At which pressure does the mean nearest-neighbour distance of ZrAl2PbO6 (I-42m) reach 1.948 Å, within 0.002 Å? I answer this with r2SCAN calculations in VASP. Only the following settings can be used for a run: 0, 5, 10, 15 and 20 GPa.

I start at 10 GPa, which gives 1.969 Å. At this point the result was too high. It is known that pressure usually brings the atoms closer together, so the next run used 20 GPa and gave 1.947 Å. With that, the target is met and no further runs are needed. An interpolation between the runs puts the exact value of 1.948 Å at about 19.55 GPa.